In this example we wanted to know at which pressure the minimum direct gap of Li16Sb2N8O (R-3) reached 2.781 eV, within 0.020 eV. We answered this with PBE calculations in VASP. We could only run calculations at 0, 3, 6 and 9 GPa, so we limited the search to these settings.

We started at 0 GPa and got 2.413 eV.
We had started at one end of the range, and the result there was already too low. Because no setting lay further out on that side, the search could only continue in the other direction. The next run used 3 GPa and returned 2.552 eV.
A straight line through the last two runs reached the target at about 7.9 GPa. The nearest setting available was 9 GPa, which gave 2.787 eV.
That was close enough, and the search ended here.

The table below lists all the runs described above, in the order in which they were made.

```
pressure (GPa)  minimum direct gap (eV)
0                                 2.413
3                                 2.552
9                                 2.787
```